Reaching a chosen in-plane stress in AgF (rock salt) by adjusting the biaxial strain in the (110) plane

We determine the biaxial strain in the (110) plane at which the in-plane stress of AgF (rock salt) reaches 0.09 GPa within 0.01 GPa, using PBEsol calculations in Quantum ESPRESSO. The accessible settings are limited to -1, -0.5, +0.5 and +1 %.

At +1 %, the initial calculation yields -0.23 GPa. An initial calculation at the limit of the range gave a value below the target. Only settings in one direction are therefore left, and -0.5 % follows with 0.09 GPa. Reaching 0.09 GPa at -0.5 %, the calculation meets the target.